# Which of the crystals that contain germanium meets a target band gap?

Using VASP at the LAK level, we calculate the band gap of 14 crystals that contain germanium one at a time until a value of 1.10 eV, within 0.10 eV, is found. Prior to these calculations, all structures were relaxed using r2SCAN. The mean atomic mass, already known for every candidate, is listed below.

```
candidate,mean atomic mass (u)
SiGe2SnO8 (Pmmm),35.00
Si2Ge5C3 (Cm),45.54
TiSiGe (Fdd2),49.53
Ge3SnPb3C (Amm2),121.28
SiGeSnS6 (Cc),45.75
Ta3Si2Ge4 (C2),98.84
Si5Ge3 (Pm),44.79
Ti2V2SiGe (P4mm),49.72
Si3Ge (R-3),39.22
CuGe4Te2Se3 (I4mm),84.62
ZrGeO4 (I4_1/a),37.98
Si2Ge3Sn (Imm2),65.46
Si2Ge5Sn (P-42m),67.25
Ge4SnTe2Se3 (I4mm),90.13
```

Previous results for crystals that contain germanium reveal an inverse correlation: those with a higher mean atomic mass mostly exhibit a smaller band gap. This informs the order of evaluation.

The first candidate, Si2Ge5Sn, gives a band gap of 0.50 eV. As this falls short of the target, a crystal with a lower mean atomic mass is chosen next: Ti2V2SiGe, with 49.72 u, which gives 0.00 eV. The result for Ti2V2SiGe moved away from the target, contrary to the rule of thumb, indicating that the mean atomic mass alone does not determine the outcome. The search therefore continues. With the value too low, a lower mean atomic mass is sought, and SiGe2SnO8 (35.00 u) is selected. It returns 2.78 eV. A straight line through the last two results places the target at a mean atomic mass of about 43.90 u. Of the remaining candidates, Si5Ge3 (44.79 u) comes closest and gives 1.11 eV. Agreement with 1.10 eV is achieved within the tolerance, identifying this crystal as the one sought.